For Sr2ZnN2 (I4/mmm), which pressure brings the maximum zone-centre phonon frequency without LO shift to 710.58 cm⁻¹, give or take 5.00 cm⁻¹? We find out by running PBEsol in VASP. Only the settings 0, 5, 10 and 20 GPa can actually be computed here.

We start at 5 GPa and get 689.06 cm⁻¹.

That is too low, and one run cannot tell us which way to go, so we try 10 GPa next. It gives 713.35 cm⁻¹.

That is within the tolerance, so the search ends here after two runs.

Between the runs, interpolation suggests 710.58 cm⁻¹ is reached precisely at about 9.43 GPa.